The question is which share of As replaced by N gives GaAs (zinc blende) a lattice parameter a of 5.39 Å, to within 0.06 Å. I answered it with PBEsol calculations in Quantum ESPRESSO. Runs are only available at 0, 25, 50, 75 and 100 %.

I started at 100 % and got 4.50 Å. Since the starting run used an extreme setting and fell short, everything left lies on one side of it. 50 % is next and gives 5.08 Å. Drawing a straight line through the last two results gives about 23 %. At 25 %, the closest setting, the result is 5.37 Å. Close enough to 5.39 Å, so that ends the search after three runs.

All runs, in the order they were made:

| share replaced (%) | a (Å) |
|---|---|
| 100 | 4.50 |
| 50 | 5.08 |
| 25 | 5.37 |